Among 9 point defects in crystals that contain arsenic, one with a change in volume per atom of 1.2 % within 0.1 % is sought. Candidates are calculated one after another using PBEsol in VASP. Earlier calculations give the distance to the site's neighbours of each candidate, as listed in the following table.

```
candidate,crystal structure,defect,mean distance to neighbours (Å)
CdAs2,I4_122,"6.25% Ge, +1% biaxial strain in the (001) plane",2.5563
MoAs,P6_3/mmc,6.25% P,2.4445
In3Sb2As,P3m1,16.7% Pb,2.8218
Hg2AsI,R3m,"Ge-doped, cell of 28 atoms",2.5629
BaRh2As2,I4/mmm,"Si-doped, cell of 25 atoms",2.3498
MoAs2,C2/m,16.7% Ta,2.8064
Ga4SbAs2P,I-4,"Ge-doped, cell of 32 atoms",2.4257
NbAs2,C2/m,4.17% Si,2.6328
Al3Sb2As,P3m1,"Ge-doped, cell of 24 atoms",2.6375
```

For point defects in crystals that contain arsenic, previous results show a larger change in volume per atom in most cases where the distance to the site's neighbours is larger. This relation directs the search.

1. The initial calculation, for Ge-doped Hg2AsI, yields 0.0 %.
2. A result below the target calls for a crystal with a larger distance to the site's neighbours. The next candidate, Ge-doped Al3Sb2As (2.6375 Å), gives 0.3 %.
3. As the result falls short of the target, the next candidate has a larger distance to the site's neighbours. This is MoAs2 with 16.7% Ta, at 2.8064 Å, which gives 1.2 %.

With its result inside the tolerance, this crystal is the one sought, and no further candidates are examined.